The aim here is to find at which biaxial strain in the plane normal to [001] the minimum direct gap of AlN (zinc blende) comes to 4.77 eV, within 0.02 eV. I answer this with r2SCAN calculations in the unnamed code. Calculations can be carried out only at the following settings: 0, +0.5, +1, +1.5, +2, +2.5 and +3 %.

I started the search at 0 %, which gave 4.84 eV. Starting from an extreme setting gave a value that was too high. With every remaining setting on one side, +1.5 % was tried next, and the result was 4.63 eV. The last two runs, joined by a straight line, point to about +0.50 %. At +0.5 %, the closest available setting, I obtained 4.77 eV. The result agrees with the target within the tolerance, and the search was complete after three runs.